### Effect of biaxial strain in the (010) plane on the volume per atom of PdPt3Si4 (Pm), with a target value in view

Question: what biaxial strain in the (010) plane gives PdPt3Si4 (Pm) a volume per atom of 14.929 Å³, within 0.020 Å³? The runs below use PBEsol as implemented in VASP 6.6.1. The settings I can compute are limited to -2, -1, 0, +1 and +2 %.

The first run, at 0 %, gives 14.810 Å³. Result so far: too low. It is known that stretching a crystal usually gives it more volume, which points to +2 %. That run gives 15.042 Å³. A linear estimate from the two latest runs gives about +1.0 %. The closest setting I can use is +1 %. It gives 14.924 Å³. The value is close enough to 14.929 Å³, so I end the search after three runs.